## Adjusting the biaxial strain in the (100) plane to obtain a chosen density for Cd3SeS2 (Cm)

The aim is to find the biaxial strain in the (100) plane at which the density of Cd3SeS2 (Cm) reaches 4.82 g/cm³, within 0.01 g/cm³. Calculations with MACE-MPA-0 in MACE 0.3.16 are used to answer this. Only the settings -2.25, -1.5, -0.75 and 0 % were available for the runs.

The first run, at −2.25 %, gives 4.92 g/cm³.

At this point the result is too high. It is known that stretching a crystal usually lowers its density. This points the search toward −0.75 %, where the value is 4.85 g/cm³.

A straight line through the last two runs reaches the target at about −0.11 %. The nearest available setting is 0 %, which gives 4.82 g/cm³.

The value is close enough to the target, and the search ends after three runs.